# Which of the crystals that contain boron reaches a given band gap

Among 10 crystals that contain boron, we look for one with a band gap of 0.61 eV within 0.09 eV, calculating the band gap with WC in Quantum ESPRESSO for one candidate at a time. The crystal structures come from an earlier relaxation with PBE.

We start from the known mean atomic mass of the candidates, listed below.

```
candidate    structure  mean atomic mass (u)
ScAl2BSb4         P3m1                 74.60
Sc2Al3BN6         P3m1                 22.14
FeCoB2          Pmn2_1                 34.10
B2SbAs             R3m                 54.58
InBSbAs           Pmm2                 80.58
CoPtB2          Pmn2_1                 68.91
BP         zinc blende                 20.89
Mg3B2S6           Pnnm                 26.08
Mg3AlBS6        Pmn2_1                 27.55
Fe2MoB4           Immm                 35.84
```

Among crystals that contain boron, a higher mean atomic mass mostly goes with a smaller band gap, according to earlier results. The search uses this to pick the next candidate. The search starts at Sc2Al3BN6, whose band gap is 2.18 eV. The value exceeds the target, so we move to B2SbAs, whose mean atomic mass of 54.58 u is higher. It gives 0.64 eV. This crystal is the one the search looks for, so it ends here.